## Finding the strain along [001] under uniaxial stress that gives Cr2SiO4 (Fddd) a target mean nearest-neighbour distance

This search asks at which strain along [001] under uniaxial stress the mean nearest-neighbour distance of Cr2SiO4 (Fddd) reaches 1.738 Å, within 0.001 Å. PBE calculations in Quantum ESPRESSO answer it. For this question, the data set offers runs at -3, -1.5, 0, +1.5 and +3 % and nowhere else.

At +3 %, the first calculation yields 1.759 Å. The current value is too high, and stretching a crystal usually moves its atoms apart. The search therefore continues with 0 %, where it finds 1.746 Å.

Drawing a straight line through the last two results, we expect the target at about -1.8 %. The run at -1.5 %, the nearest option, yields 1.742 Å. A straight line through the last two runs reaches the target at about -3.0 %. The nearest available setting is -3 %, which gives 1.738 Å. With this result inside the tolerance, the search is complete.

The following table records all runs from this section in the order they ran.

```
strain (%)  mean nearest-neighbour distance (Å)
3                                         1.759
0                                         1.746
-1.5                                      1.742
-3                                        1.738
```